Here is how I searched 12 crystals that contain zinc for a band gap of 0.569 eV, within 0.040 eV. The runs used LDA in SIESTA, one candidate at a time. I didn't relax the structures with the method used here. They had been relaxed with PBE beforehand.

These are the known mean atomic masses of the candidates:

```json
[
  {"candidate": "Zn5CdO6 (P3m1)", "mean atomic mass (u)": 44.6},
  {"candidate": "ZnGeO3 (R-3)", "mean atomic mass (u)": 37.2},
  {"candidate": "ZnFe2Ge (P4/mmm)", "mean atomic mass (u)": 62.4},
  {"candidate": "Zn3SnO4 (P3m1)", "mean atomic mass (u)": 47.4},
  {"candidate": "Zn2Hg3Te3Se2 (R3m)", "mean atomic mass (u)": 127.3},
  {"candidate": "ZnTlCuSb2 (Pmmm)", "mean atomic mass (u)": 115.4},
  {"candidate": "Zn3GeO4 (P3m1)", "mean atomic mass (u)": 41.6},
  {"candidate": "Zn2CdHgSe4 (Pmm2)", "mean atomic mass (u)": 95.0},
  {"candidate": "Zn2NiO3 (P-3m1)", "mean atomic mass (u)": 39.6},
  {"candidate": "ZnPt (P4/mmm)", "mean atomic mass (u)": 130.2},
  {"candidate": "Ca3ZnO4 (Pm-3m)", "mean atomic mass (u)": 31.2},
  {"candidate": "Zn3Cd3TeSe3S2 (P31m)", "mean atomic mass (u)": 80.2}
]
```

Earlier results for crystals that contain zinc show that those with a higher mean atomic mass mostly have a smaller band gap. I used that to pick the next candidate.

1. The first candidate was Zn3SnO4. Its band gap came out at 0.242 eV.
2. That falls short. A crystal with a lower mean atomic mass should help, so I ran Ca3ZnO4, whose mean atomic mass is 31.2 u. It gave 1.056 eV.
3. A straight line through the two latest results hits the target at a mean atomic mass of about 40.9 u. The best match left is Zn3GeO4, at 41.6 u, and it gave 0.593 eV.

That matches 0.569 eV within the tolerance. This is the one. It took three runs.